Matching a desired formation energy across crystals that contain molybdenum

We sought which of 10 crystals that contain molybdenum has a formation energy of −2.325 eV/atom, within 0.080 eV/atom, calculating the formation energy one candidate at a time with PBE in GPAW. The previously known mean atomic masses of the candidates are collected in the following table.

```
candidate,structure,mean atomic mass (u)
TiNiWMo,F-43m,97
TiV2MoO8,Cmmm,31
W3MoO12,Amm2,52
VW2MoSi8,P2/m,62
Mo3Si5Ge,Cm,56
InMo3Te3,P6_3/m,112
Cr2MoGe6,C222,71
Hf2TiMoSi2,P2_1/m,93
TaNbMo2As8,P1,89
TaW2Mo,P4/mmm,161
```

For crystals that contain molybdenum, earlier results indicate that the formation energy is mostly higher where the mean atomic mass is higher. We use this to guide the choice.

A first calculation for TiNiWMo gives −0.049 eV/atom.

Being too high, this led us to a candidate with a lower mean atomic mass, namely TiV2MoO8 (31 u), for which the calculation gives −2.345 eV/atom.

The search therefore ends with this crystal, which is the one that was sought.